You want to know which of 13 crystals with the half-Heusler structure that contain silicon comes to a lattice parameter a of 5.78 Å, give or take 0.02 Å. I work through them one at a time with r2SCAN in the unnamed code. Here is the known mean atomic mass of every candidate.

```
candidate	mean atomic mass (u)
HfPtSi	134
NiIrSi	93
PtSiGe	99
ZrPtSi	105
PtIrSi	138
NiPdSi	64
VCoSi	46
NbRuSi	74
PtWSi	136
TaNiSi	89
TiPtSi	90
NiPtSi	94
NbNiSi	60
```

I let earlier results for crystals with the half-Heusler structure that contain silicon guide the choice. In those, the lattice parameter a is mostly larger where the mean atomic mass is higher.

For ZrPtSi, the first candidate, the lattice parameter a comes out at 6.11 Å.

Since the result lies above the target, I pick NiPdSi, whose mean atomic mass is lower at 64 u. It gives 5.55 Å.

A linear estimate places the target at a mean atomic mass near 81 u. Among the remaining crystals, NbRuSi with 74 u is closest. It gives 5.89 Å.

After three runs, the search ends without a match. The results so far and the rule behind the search point to a crystal with a mean atomic mass between 64 u and 74 u, but none of the untried candidates lies in that range. The closest value comes from NbRuSi, at 5.89 Å.